Our goal is a strain normal to the plane of -1.3 % for TiPtSi2 (Pmn2_1), within 0.1 %, and the setting we can change is the biaxial strain in the (001) plane. We find it by running PBE calculations in VASP. Only the following settings are open to us for calculations: -1.5, -0.75, +0.75 and +1.5 %. Any answer must come from one of these.

As a starting point we choose +0.75 %, and the calculation gives -0.7 %. At this point the result is too high. Here a basic fact helps us: a crystal that is stretched in a plane usually gets thinner across it. Following it, we choose +1.5 % for the next run and obtain -1.3 %. Because this is within the tolerance, the search is finished after two runs.